Finding the strain along [100] under uniaxial stress at which SiGe3O8 (P2) reaches a given density

Question: which strain along [100] under uniaxial stress gives SiGe3O8 (P2) a density of 5.62 g/cm³, to within 0.01 g/cm³? Runs with the chgnet package at the CHGNet 0.3.0 level settle it. The calculations are limited to 0, +1.5, +3 and +4.5 %.

Starting at 0 %, we obtain 5.69 g/cm³.
With the value too high and given that stretching a crystal usually lowers its density, the search continues at +1.5 %: 5.65 g/cm³.
From a straight line through the last two runs, the estimate is +2.6 %. The run at +3 %, nearest to it, gives 5.62 g/cm³.
That is within tolerance, so no further run is needed. The search took three runs.